The task is to find which of 10 crystals of four elements has a bulk modulus of 29.62 GPa, within 6.00 GPa. The bulk modulus is calculated for one candidate at a time, with MACE-MPA-0 in MACE.

For reference, the table lists the volume per atom of each candidate, taken from earlier calculations.

| candidate | volume per atom (Å³) |
|---|---|
| Li2AlInTe4 (I-4) | 32.0 |
| SrMnPbBi (I4/mmm) | 30.1 |
| AlInCdO4 (Imma) | 12.5 |
| MnFe2Co4Ni5 (Pmm2) | 11.3 |
| Sr2GaSbO6 (P4/mmm) | 12.9 |
| SrCuSeO (Cmcm) | 20.6 |
| Fe2Co2NiPt (Amm2) | 12.2 |
| Al2Ga4As5P (P3m1) | 23.2 |
| InAgGe2O6 (R-3) | 14.2 |
| Fe2TeSeS2 (Pm) | 16.0 |

Since earlier results for crystals of four elements show that a larger volume per atom mostly comes with a lower bulk modulus, we choose the next candidate with this in mind. AlInCdO4 is calculated first, and its bulk modulus is 141.56 GPa. The result is too high, so we pick SrMnPbBi, which has a larger volume per atom of 30.1 Å³. Its calculation gives 29.77 GPa. The search is thus finished after two runs, since this crystal is the one we set out to find.